# The volume per atom of crystals of three elements and the search for a wanted value

The task is to find one of 13 crystals of three elements whose volume per atom is 41.5 Å³, within 0.8 Å³. The volume per atom is obtained from calculations with optB88-vdW in CP2K 2026.2, made for a single candidate at a time.

For guidance we have the mean atomic mass of each candidate, which is known in advance and given in the following table.

| candidate | mean atomic mass (u) |
|---|---|
| Ga6SbP5 (P3m1) | 58 |
| HfTiS4 (P-3m1) | 59 |
| Sc2AlBi3 (P-6m2) | 124 |
| Al2GaN3 (I-4m2) | 28 |
| Na2Cd3Se4 (P-43m) | 78 |
| MgZnSe2 (P-4m2) | 62 |
| Al4As3P (P-43m) | 45 |
| Mo2SeS3 (P-6m2) | 61 |
| Sc2AlN3 (Immm) | 26 |
| RbAuI3 (C2/m) | 133 |
| AlGaO3 (R3c) | 29 |
| Ge2SeS (Pmc2_1) | 64 |
| LiAlO2 (I-42d) | 16 |

The candidates are chosen with a rule drawn from earlier results for crystals of three elements, in which those with a higher mean atomic mass have mostly shown a larger volume per atom.

We begin with Ga6SbP5, for which the calculation gives 22.6 Å³. This is too low, so a crystal with a higher mean atomic mass comes next: RbAuI3, whose mean atomic mass is 133 u. It gives 41.3 Å³. That agrees with 41.5 Å³ within the tolerance, so this crystal is the one we were looking for.